At which volume per atom does the pressure of InAs (zinc blende) come to 2.0 GPa, within 0.2 GPa? Calculations with PBE0 in VASP answer this. Calculations can be carried out for 25.84, 26.389, 27.489, 27.653, 28.246 and 28.501 Å³ only, and at no other setting.

Run 1 at 27.653 Å³: 1.4 GPa. Value so far: too low. Known behaviour: a smaller volume means a higher pressure. Next setting: 25.84 Å³, result 6.9 GPa. Drawing a straight line through the last two points puts the target near 27.46 Å³. The run at 27.489 Å³, the closest available setting, gives 1.9 GPa. This satisfies the tolerance, so no further runs are needed. Total: three runs.